The question is which of 9 crystals that contain oxygen has a density of 4.72 g/cm³, within 0.10 g/cm³. It is answered by calculating the density of the candidates one by one, with SCAN in VASP 6.6.1. The following table lists the mean atomic mass of each candidate, which is already known.

```
candidate         structure  mean atomic mass (u)
SiGeSn2O8              Pmmm                 38.84
LaScAl2O6             P-3m1                 33.38
Ba2LaTaO6               R-3                 69.05
LiAlO2                 R-3m                 16.48
Sr3SiO                Pm-3m                 61.39
ZnSnO3                 C2/m                 46.42
Sr4Sb2O              I4/mmm                 87.14
NbPbO3     cubic perovskite                 69.62
Sr2ZrHfO6             Fm-3m                 54.09
```

For crystals that contain oxygen, the mean atomic mass and the density have mostly risen together in earlier results: a higher mean atomic mass went with a higher density. The next candidate is chosen on this basis.

A value of 6.10 g/cm³ is obtained for ZnSnO3, the first candidate. A lower mean atomic mass should bring the value down, so LaScAl2O6 is chosen, with 33.38 u. Its result is 4.71 g/cm³. This crystal is therefore the one that was looked for, and the search is complete.